### How the band gap of CaSe (rock salt) responds to share of Se replaced by Te

This search looks for the share of Se replaced by Te that brings the band gap of CaSe (rock salt) to 1.53 eV. A deviation of up to 0.03 eV is accepted. All runs use PBEsol in VASP. Only the settings 0, 25, 50, 75 and 100 % were available for the runs.

A first calculation at 0 % returns 1.88 eV. Since the first setting lies at one end of the range, a result that is too high leaves only one side open. The search moves to 25 %. This run gives 1.71 eV.

The last two runs suggest, on a straight line, a setting of about 51 %. The closest available choice is 50 %, which gives 1.54 eV. The result is within the tolerance. No further runs are needed.